**Which of the crystals that contain manganese has the volume per atom I was after**

Which of 12 crystals that contain manganese has a volume per atom of 11.08 Å³, within 0.20 Å³? I worked through them one at a time with rigid-ion Morse calculations in LAMMPS 22 Jul 2025. These are the candidates and their mean atomic mass, which I already had.

| candidate | mean atomic mass (u) |
|---|---|
| MnZnO2 (P3m1) | 38.1 |
| Ti2Mn3NiO8 (R-3m) | 31.9 |
| MnCoSn2O6 (R3) | 44.7 |
| MnSiO3 (R-3) | 26.2 |
| Mg3Mn4O7 (Immm) | 28.9 |
| MgMnO2 (C2/m) | 27.8 |
| Mg3MnO4 (C2/m) | 24.0 |
| ZrTiMn2O6 (R3) | 34.5 |
| BaMgMnO3 (Imm2) | 44.1 |
| Ba2MnO3 (C2/c) | 62.9 |
| Ti2MnZnO6 (R3) | 31.2 |
| ZrMnO3 (R-3) | 38.8 |

In earlier results for crystals that contain manganese, the ones with a higher mean atomic mass mostly had a larger volume per atom, which is what I used here.

I started with MnZnO2, which gives 12.70 Å³.

Since the value is too high, the next choice is Ti2MnZnO6, whose mean atomic mass is lower at 31.2 u. The result is 10.78 Å³.

A linear estimate from the last two results gives a mean atomic mass of roughly 32.3 u, so I went with Ti2Mn3NiO8 (31.9 u), the closest left, and got 11.45 Å³.

Going through my results again, the search rule says the crystal I want should have a mean atomic mass somewhere from 31.2 u to 31.9 u. I checked the candidates I haven't run yet, and none of them lands there. The closest value I have is 10.78 Å³, for Ti2MnZnO6, so I'll leave the search at that.